# Which of the crystals that contain indium has the effective electron mass we want

Among 16 crystals that contain indium, which one has an effective electron mass of 0.170 mₑ, within 0.020 mₑ? We calculate the effective electron mass one candidate at a time with PBEsol in GPAW. The geometries used here come from an earlier relaxation with r2SCAN. The earlier calculations give us the band gap of every candidate, as the table shows:

```
candidate          band gap (eV)
AlIn7P8 (P-42m)            0.791
ScInSiGeO7 (P1)            3.229
AlGaIn4As3P3 (Cm)          0.295
Al4In2As3P3 (Cm)           1.204
GaInN2 (P3m1)              0.308
AlGaIn2O6 (Cm)             1.763
AlIn3P4 (Pm)               1.060
InBN2 (P3m1)               0.880
YScInN3 (C2/m)             0.853
ScInCu2O4 (C2/m)           1.176
Al2In4As3P3 (Cm)           0.595
InTlTeS4 (I-4)             0.956
In2Au2SeS3 (C2)            1.253
ScInN2 (P3m1)              1.377
Li2In2SeS3 (C2)            1.960
AlGa2In2P5 (C222)          1.281
```

Earlier results for crystals that contain indium show that a larger band gap mostly goes with a larger effective electron mass, and we use that to pick the next candidate.

Our first pick is InTlTeS4. It comes out at 0.362 mₑ. We're above the target, so we pick AlGaIn4As3P3, whose band gap of 0.295 eV is smaller. That gives 0.036 mₑ. The linear estimate from the last two results is a band gap of about 0.567 eV. Of those left, Al2In4As3P3 is nearest, with 0.595 eV, and it comes out at 0.057 mₑ. We're below the target, so we pick InBN2, whose band gap of 0.880 eV is larger. That gives 0.176 mₑ. This is the one we wanted, and the search ends after four runs.